Which of 14 crystals of space group Pm-3m has an elastic constant C12 of 16.39 GPa, within 4.00 GPa? I calculate the elastic constant C12 candidate by candidate with PBEsol in VASP. The table below lists the volume per atom of each candidate, taken from earlier calculations.

| candidate | volume per atom (Å³) |
|---|---|
| Zn4TeSe3 | 19.5 |
| Y3InO | 21.0 |
| Ti3AlB | 15.2 |
| Sc3InO | 17.0 |
| K3SeF | 26.1 |
| Sr3ZnO4 | 15.4 |
| TiCr3N4 | 8.7 |
| Ba3GeTe4 | 39.2 |
| La3InO | 25.1 |
| CaSn3Se4 | 26.2 |
| Y3SnC | 22.6 |
| LuRh3B | 14.0 |
| Mn3InC | 11.5 |
| Y3TlC | 23.0 |

In earlier results for crystals of space group Pm-3m, the ones with a larger volume per atom have mostly shown a lower elastic constant C12. This guides which candidate I try next. I start with Y3InO. Its elastic constant C12 comes out as 54.17 GPa. The value is above the target. I move to CaSn3Se4, whose volume per atom is larger (26.2 Å³), and obtain 13.93 GPa. With this crystal the target is met, and I end the search after two runs.